Among 10 crystals of space group P4mm, one with a transverse speed of sound of 2.136 km/s within 0.100 km/s is searched for. Each candidate is calculated in turn with SevenNet-l3i5 using SevenNet 0.13.0.

For each candidate, the mean nearest-neighbour distance from previous calculations is shown in the table below.

```
candidate,mean nearest-neighbour distance (Å)
MoTeO6,1.8801
CsRbClF,2.9599
CsNbO3,2.1501
TaNb2Ru2W,2.7458
Mg2MnZnO4,2.1317
MnFeNi9Pt,2.4856
FeCoPt6,2.7268
Al3NiPtRu,2.5593
AlAgPtIr,2.6706
HfTi3CN3,2.1202
```

The choice is guided by a trend seen in earlier results for crystals of space group P4mm: as the mean nearest-neighbour distance rises, the transverse speed of sound mostly falls.

A transverse speed of sound of 4.461 km/s is obtained for HfTi3CN3, the first candidate.

This is too high, so a crystal with a larger mean nearest-neighbour distance is taken next: TaNb2Ru2W, with 2.7458 Å. It gives 1.507 km/s.

A straight line through the last two points meets the target at a mean nearest-neighbour distance of about 2.6126 Å. The nearest remaining crystal is Al3NiPtRu (2.5593 Å), which gives 2.110 km/s.

This crystal is therefore the one that was sought, and the search ends.